The question: at which pressure does the maximum zone-centre phonon frequency without LO shift of MgCdS2 (P3m1) reach 406 cm⁻¹, within 3 cm⁻¹? Calculations with LDA in the unnamed plane-wave code answer it. Runs are available only at 0, 2, 4 and 8 GPa.

At 0 GPa, the first run yields 340 cm⁻¹. The first run used an extreme setting. Its value is too low. Only settings on one side remain. The next run uses 2 GPa. It gives 358 cm⁻¹. Fitting a straight line to the last two runs gives about 7.3 GPa. So the next run is at 8 GPa. It gives 408 cm⁻¹. At 8 GPa the result is 408 cm⁻¹, close enough to 406 cm⁻¹. We stop here, after three runs.

Here is the full list of runs, in the order in which they were made.

| pressure (GPa) | max. phonon at Γ, no LO shift (cm⁻¹) |
|---|---|
| 0 | 340 |
| 2 | 358 |
| 8 | 408 |